Which of 10 crystals that contain sodium has a volume per atom of 17.29 Å³, within 0.60 Å³? To find out, I calculated the volume per atom with PBEsol in VASP 6.6.1 for one candidate after another. For all candidates the mean atomic mass was known beforehand, as listed here.

```
candidate              mean atomic mass (u)
NaLi2Lu3Rh3Sb3 (Imm2)                 103.0
NaLiNb2S6 (R32)                        40.8
NaLi3ScNbN4 (Pm)                       23.8
NaNbO3 (Pnma)                          32.8
NaLaSn2O6 (Imm2)                       49.5
Na6CS (R-3m)                           22.8
NaScI2N2 (P4/mbm)                      58.3
NaLiCr2F8 (Immm)                       23.8
NaLi7O4 (Cm)                           11.3
BaNa2S2 (P-3m1)                        49.5
```

For crystals that contain sodium, the earlier data suggest a pattern: the mean atomic mass and the volume per atom mostly rise together. So when I needed a larger volume per atom, I looked at candidates with a higher mean atomic mass.

1. I calculated NaLi7O4 first. The result was 8.95 Å³.
2. Too low. I picked NaLaSn2O6 next, with a higher mean atomic mass of 49.5 u, and obtained 12.87 Å³.
3. From a linear estimate through the last two results, the target lies near a mean atomic mass of 92.6 u. The closest remaining candidate is NaLi2Lu3Rh3Sb3, at 103.0 u. It gave 17.58 Å³.

This crystal is the one I was looking for, so the search ends here.